Our question: at what pressure does the mean nearest-neighbour distance of LaScNiO4 (I4mm) reach 1.992 Å, within 0.001 Å? We answer it with MACE-MPA-0 calculations in MACE. The answer must come from the settings we can actually run. Those are 0, 2, 4 and 6 GPa, and only those.

First try: 0 GPa. This gives 1.997 Å.

We are too high at the moment. Recall that pressure usually brings the atoms closer together. This points us to 2 GPa, which gives 1.992 Å.

This is close enough to the target of 1.992 Å. We stop here.